# Volume per atom of La2AlGaO6 (P4/mmm) as a function of pressure

Calculations with PET-MAD-S 1.6 in UPET locate the pressure that brings the volume per atom of La2AlGaO6 (P4/mmm) to 11.07 Å³, within 0.02 Å³. Results are available solely for 0, 2.5, 5 and 7.5 GPa.

At 0 GPa the result is 11.22 Å³. With the current value too high, the search moves to 2.5 GPa, because pressure lowers the volume per atom. This setting gives 11.08 Å³. As this lies within the tolerance, no further runs are needed. The search took two runs.